### AlGa6InSb8 (F-43m): finding the biaxial strain in the (110) plane that gives the wanted density

We calculate the density of AlGa6InSb8 (F-43m) with PET-OMat-S in UPET at several values of the biaxial strain in the (110) plane, and stop when it reaches 4.929 g/cm³ within 0.010 g/cm³. At present the workflow accepts just the settings 0, +1, +2 and +3 %.

We start at 0 % and get 5.163 g/cm³. The current value is too high, and stretching a crystal usually lowers its density. The next run therefore uses +2 % and returns 5.010 g/cm³. The last two runs define a straight line that meets the target at roughly +3.1 %. We take +3 %, the nearest available setting, and obtain 4.934 g/cm³. We meet the target of 4.929 g/cm³ at +3 %, with 4.934 g/cm³. This takes three runs altogether.